Target: a mean nearest-neighbour distance of 2.4895 Å for HfNiGe2 (Pmn2_1), within 0.0005 Å. Variable: strain along [001] under uniaxial stress. Method: SevenNet-0 in SevenNet. Runs are available only at -2.4, -1.2, 0, +1.2 and +2.4 %.

The search begins at +1.2 %, with a result of 2.4916 Å. This is above the target. To find which way to go, a second run follows at +2.4 %. It gives 2.4897 Å. This meets the target of 2.4895 Å within tolerance, so no further runs are needed.